The task is to find the share of Si replaced by Sn for which the lattice parameter a of Si (diamond) equals 5.46 Å, allowing 0.06 Å. Runs are done with PBE in VASP 6.6.1. Possible settings for the runs: 0, 37.5, 50, 75 and 100 % only.

Starting at 50 % gives 6.07 Å. Since the value is too high and one run cannot show the trend, a run at 0 % follows. It gives 5.47 Å. That meets the target of 5.46 Å within tolerance. No further runs needed.